### Picking one of the aluminium-doped crystals by its substitution energy

Here is our question. Which of 12 aluminium-doped crystals has a substitution energy of −0.618 eV, within 0.100 eV? We calculate the substitution energy for one candidate at a time, using PET-OMat-S in UPET. Here is a table of the change in volume per atom for all candidates. The values come from earlier calculations.

```
candidate  crystal structure                      defect  change in volume (%)
ScZnInO4                 R3m  Al-doped, cell of 28 atoms                  −3.1
W3Si5Ge                 Fmm2  Al-doped, cell of 27 atoms                   0.5
MnCo2Ge              Heusler  Al-doped, cell of 32 atoms                  −0.3
In4Sb3As                P3m1  Al-doped, cell of 32 atoms                  −1.3
CoPdSi                 P-62m  Al-doped, cell of 27 atoms                   0.9
HfPbO3                   R3c  Al-doped, cell of 30 atoms                  −4.4
Ga4In3P7                  Cm  Al-doped, cell of 28 atoms                  −1.7
Fe3Si                  Fm-3m  Al-doped, cell of 32 atoms                   0.9
NaH                rock salt  Al-doped, cell of 32 atoms                   3.8
MoSiC2                 P-4m2  Al-doped, cell of 32 atoms                  −0.4
CaSi2                   R-3m  Al-doped, cell of 24 atoms                   1.2
ScTaFe2              Heusler  Al-doped, cell of 32 atoms                   1.4
```

Earlier results for aluminium-doped crystals show a trend. Those with a larger change in volume per atom mostly have a higher substitution energy. We use this to guide our choice.

1. We start with Al-doped CaSi2. The calculation gives 0.284 eV.
2. The target is lower than this. We move to a crystal with a smaller change in volume per atom. That is Al-doped MoSiC2, at −0.4 %. The result is −1.802 eV.
3. By a straight line through the last two points, the target lies near 0.5 % in change in volume per atom. Al-doped W3Si5Ge (0.5 %) is nearest and gives 0.063 eV.
4. A straight line through the last two results puts the target at a change in volume per atom of about 0.2 %. Of the remaining candidates, Al-doped MnCo2Ge comes nearest (−0.3 %), and it gives −0.617 eV.

That is a match. The crystal meets the target of −0.618 eV, and the search ends after four runs.